**Crystals that contain gallium selected by volume per atom**

Which of 10 crystals that contain gallium has a volume per atom of 21.7 Å³, to within 0.4 Å³? The volume per atom is obtained candidate by candidate from PBEsol calculations in VASP.

Already known for all candidates is the mean atomic mass, shown in the table below.

```
candidate     structure  mean atomic mass (u)
GdGa3B3             R3m                  57.0
AlGa4B3As4N4       P3m1                  43.4
YAl2Ga3N6          P3m1                  36.3
Ga3InTl4Se8       P-42m                 110.8
Ga2BAs2P           Imm2                  55.2
GaF3          ReO3 type                  31.7
Al5Ga3As4P4          Cm                  48.0
GaCuTeS            Pmm2                  73.2
Al2Ga3AsP4           Cm                  46.2
AlGa5As4P2           P1                  61.4
```

For crystals that contain gallium, previous results show a larger volume per atom in most cases where the mean atomic mass is higher. This relation directs the search.

The search begins with Al2Ga3AsP4, whose volume per atom comes out as 20.7 Å³. Since the result is too low, Al5Ga3As4P4 is chosen next for its higher mean atomic mass (48.0 u). Its calculation yields 22.0 Å³. With its result inside the tolerance, this crystal is the one sought, and no further candidates are examined.